# Selecting from crystals of four elements by mean nearest-neighbour distance

Goal: among 14 crystals of four elements, find one with a mean nearest-neighbour distance of 2.72 Å within 0.03 Å. Each candidate is calculated in turn with MACE-MPA-0 using MACE 0.3.16. For guidance, the known mean atomic mass of each candidate appears in the following table.

| candidate | mean atomic mass (u) |
|---|---|
| KLaHf2O6 (Pmm2) | 63.10 |
| ZrTiPd2Sn2 (P-4m2) | 98.23 |
| KLuSn2O6 (P4/mmm) | 54.75 |
| CdSiSbN (P3m1) | 69.07 |
| ReWMoO9 (P2/m) | 50.83 |
| K2TlRuF6 (Fm-3m) | 49.76 |
| RbLaSi2O6 (P4/mmm) | 37.65 |
| AlGa4BAs6 (Cm) | 63.85 |
| HgSnPb4Te6 (P-3m1) | 159.47 |
| Sc2CuAgO4 (P-6m2) | 40.67 |
| GaCd2AgO4 (Ama2) | 58.30 |
| SrCa2Ni3O6 (Cmmm) | 36.65 |
| CaLaBi2O6 (Fm-3m) | 69.29 |
| MgZn3Te2Se2 (Pm) | 79.20 |

Among crystals of four elements, earlier results show that a higher mean atomic mass mostly goes with a larger mean nearest-neighbour distance, and the choice follows this.

A first calculation, for ReWMoO9, returns 1.91 Å.

Below target, so the search moves to a higher mean atomic mass: HgSnPb4Te6 at 159.47 u gives 3.19 Å.

That is too high, so a crystal with a lower mean atomic mass is next: ZrTiPd2Sn2, whose mean atomic mass is 98.23 u. It gives 2.72 Å.

The search ends here, after three runs: this crystal meets the target, 2.72 Å.